To determine the pressure that gives SiC (wurtzite) a mean nearest-neighbour distance of 1.8451 Å (within 0.0020 Å), I performed calculations with PBEsol in Quantum ESPRESSO. Calculations are available only at the following settings: 0, 5, 10 and 15 GPa.

At 0 GPa, the starting point, the result is 1.8830 Å. The search has so far produced a value that is too high. As pressure usually brings the atoms closer together, the setting to try next is 10 GPa. Its result is 1.8574 Å. From the last two runs, a linear estimate puts the target at roughly 14.8 GPa. At 15 GPa, the nearest available setting, the result is 1.8460 Å. That is close enough to 1.8451 Å, and the search is complete.